Among 8 crystals of space group P-6m2 that contain carbon, a crystal with an elastic constant C12 of 253 GPa, within 4 GPa, is sought. Calculations with SevenNet-0 in SevenNet 0.13.0 are carried out for one candidate after another. The following table lists the candidates together with their formation energy, taken from earlier calculations.

| candidate | formation energy (eV/atom) |
|---|---|
| W2MoC3 | -0.0920 |
| Li2GaBC2 | 0.2959 |
| Ta2W3C5 | -0.1239 |
| TaW2C3 | -0.1204 |
| NbMoSiC | -0.4661 |
| W3Mo2C5 | -0.0928 |
| Ta2SeC | -0.4774 |
| Zr4AlInC2 | -0.7065 |

The choice was guided by earlier results for crystals of space group P-6m2 that contain carbon, in which the elastic constant C12 is mostly higher where the formation energy is higher.

First, Ta2SeC is calculated, giving an elastic constant C12 of 201 GPa. Since the value is too low, a candidate with a higher formation energy is chosen. Ta2W3C5 (-0.1239 eV/atom) gives 256 GPa. The target 253 GPa is thereby met, so this crystal was taken as the one looked for.